We look among 12 crystals of four elements for one whose band gap is 1.15 eV, to within 0.10 eV. Each candidate is calculated separately with PBEsol in CP2K. The crystal structures were relaxed beforehand with r2SCAN, a different method from the one used here.

The mean atomic mass of every candidate is already known:

| candidate | mean atomic mass (u) |
|---|---|
| HfTi2NbN4 (P4/mmm) | 53 |
| Nb4MoCN4 (P3m1) | 54 |
| LaNbSn2O6 (R-3) | 57 |
| HfMoN2O2 (C2/m) | 56 |
| Li2MgZrO4 (I-4m2) | 24 |
| Hf2NbVN4 (P-6m2) | 70 |
| KLiNb2O6 (R3m) | 33 |
| TaNbAsP (Cm) | 95 |
| GaSnBO4 (Pnma) | 38 |
| Hf2NbGaO8 (I-4) | 54 |
| Cd6HgTe6Se (Cm) | 123 |
| TiIrWMo (F-43m) | 130 |

For crystals of four elements, earlier results point one way: a higher mean atomic mass mostly comes with a smaller band gap. The choice of candidate follows this.

The first crystal calculated is GaSnBO4. Result: 2.93 eV.

Too high. So next a crystal with a higher mean atomic mass: Hf2NbVN4, whose mean atomic mass is 70 u. It gives 0.00 eV.

Linear estimate from the last two results: a mean atomic mass of about 57 u. The closest remaining candidate is LaNbSn2O6 (57 u). Result: 1.98 eV.

After three runs, the search ends without a match. The rule behind the search, together with the results, puts the mean atomic mass of the wanted crystal between 57 u and 70 u, and no candidate we have not yet tried lies in that interval. The nearest result was for LaNbSn2O6, with 1.98 eV.